The task is to determine the share of Sn replaced by Sb that brings the lattice parameter a of SnO (P4/nmm) to 3.800 Å ± 0.002 Å, by calculations with r2SCAN+D3(BJ) in VASP 6.6.1. The accessible settings are limited to 0, 6.25, 12.5 and 25 %.

At 12.5 %, the starting point, the result is 3.777 Å.

A second point is needed, as the first is too low and says nothing about the trend. At 25 % the value is 3.758 Å.

The change was in the wrong direction. A run at 6.25 %, on the other side, gives 3.789 Å.

The direction was right and the step too short. At 0 %, further on, the value is 3.800 Å.

With the target at 3.800 Å, the result falls within the tolerance. The search therefore stops.